We want to find which of 11 crystals of space group Fm-3m has a mean nearest-neighbour distance of 3.070 Å, within 0.040 Å. We calculate the mean nearest-neighbour distance for one candidate at a time with LAK in VASP. The table below lists the known mean atomic mass of each candidate.

```
candidate   mean atomic mass (u)
Ca6SiGeN2                     37
Cs2AgSbCl6                    71
La2ScBiO6                     63
Ge3Sn                         84
Sr2AlBiO6                     51
Cs2AgSbI6                    126
Ba2LaNbO6                     60
AlCu3                         54
La2ScAlO6                     45
Cs2AgSbBr6                    97
Sr2MgTeO6                     42
```

For crystals of space group Fm-3m, earlier results link a higher mean atomic mass to a larger mean nearest-neighbour distance in most cases, and this guides the choice.

For the first candidate, AlCu3, we obtain 2.539 Å.

The value falls short of the target. We therefore try Ge3Sn, which has a higher mean atomic mass of 84 u, and obtain 3.051 Å.

The search stops here, after two runs, because this crystal meets the target closely enough.